Calculations with PBEsol in GPAW serve to find the biaxial strain in the (001) plane that brings the minimum direct gap of GeSn3O8 (C2/m) to 0.779 eV, to within 0.020 eV. Calculations are available only at 0, +1, +2 and +3 %, so the answer must be chosen from these settings.

A first calculation at 0 % yields 0.896 eV. The value from the first run, made at a limiting setting, exceeds the target. The search therefore continues on the only side left, where +1 % gives 0.775 eV. This agrees with the target of 0.779 eV within the tolerance, so the search ends after two runs.